Our aim is to find the share of Te replaced by S at which BeTe (zinc blende) has a bulk modulus of 96.72 GPa, within 2.00 GPa. To this end we carry out a series of PBEsol calculations in VASP. The only settings at which we can run the calculation are 0, 25, 50, 75 and 100 %.

Our first run is made at 0 % and returns 60.39 GPa. The first run was made at one end of the range of settings, and its value came out too low. Only settings on one side of it are left to try, so we turn next to 50 %, which gives 74.28 GPa. The direction was right and the step too short, so we continue to 75 % and find 83.74 GPa. Since the last step helped but did not reach the target, we go further, to 100 %, where the calculation gives 96.82 GPa. The result therefore lies close enough to the target of 96.72 GPa, and we stop after four runs. If we interpolate between the runs, the value of exactly 96.72 GPa corresponds to about 99.8 %.